Dependence of the volume per atom of NaHO (P2_1/m) on the strain along [001] under uniaxial stress

I looked for the strain along [001] under uniaxial stress at which the volume per atom of NaHO (P2_1/m) reaches 10.416 Å³, within 0.006 Å³, by calculating it with PBEsol in VASP. Only -1, 0, +1 and +2 % can be used as settings.

A first run at 0 % results in 10.343 Å³.

The value so far is too low. Since stretching a crystal usually gives it more volume, I moved to +1 %, which gave 10.373 Å³.

Drawing a straight line through the two most recent results puts the target at roughly +2.4 %. The nearest setting I can use is +2 %. It gives 10.413 Å³.

That is close enough to the target of 10.416 Å³, and no further runs were needed.